# Finding the thickness of a film with (11-20) faces that gives Pt (hcp) a target mean nearest-neighbour distance

We determine the thickness of a film with (11-20) faces at which the mean nearest-neighbour distance of Pt (hcp) reaches 2.6374 Å within 0.0030 Å, using PET-OMat-S calculations in UPET. The accessible settings are limited to 5.5, 6.9, 8.3 and 9.7 Å.

We start at 9.7 Å and obtain 2.6458 Å. Here the first setting, taken from one end of the range, gave too high a result. Consequently, the search moves to 8.3 Å, which gives 2.6374 Å. This lies within the tolerance of the target, so the search ends after two runs.